**Selecting from crystals of space group Cmc2_1 by formation energy**

The search covers 15 crystals of space group Cmc2_1, and ends when a candidate with a formation energy of −2.2104 eV/atom, within 0.0800 eV/atom, is found. Each MACE-MPA-0+D3(BJ) calculation is done in MACE. Each candidate's volume per atom is already known from earlier work and is given in the table below.

```
candidate  volume per atom (Å³)
Al2BN3                    8.620
GeSb2O5                  14.450
Zn2CdS3                  21.228
Li2GeO3                  10.742
Ga3Sb2As                 26.657
RbKS3                    28.570
AlB2N3                    7.053
In3SbAs2                 30.532
ScTaO4                   12.769
MgZnCdO3                 13.256
Zn3Se2S                  21.759
RbNaS3                   26.931
Mg2CdSeS2                24.527
Ga3AsP2                  21.182
Na2GeS3                  24.407
```

Among crystals of space group Cmc2_1, a larger volume per atom has mostly gone with a higher formation energy in earlier results. The search uses this to pick the next candidate.

RbKS3 is tried first and gives −0.9589 eV/atom. Since this lies above the target, the next candidate is GeSb2O5, with a smaller volume per atom of 14.450 Å³. It gives −1.6272 eV/atom. Too high, so Li2GeO3 is chosen next for its smaller volume per atom of 10.742 Å³. Its result is −2.1806 eV/atom. This is the crystal being sought, so the search ends here.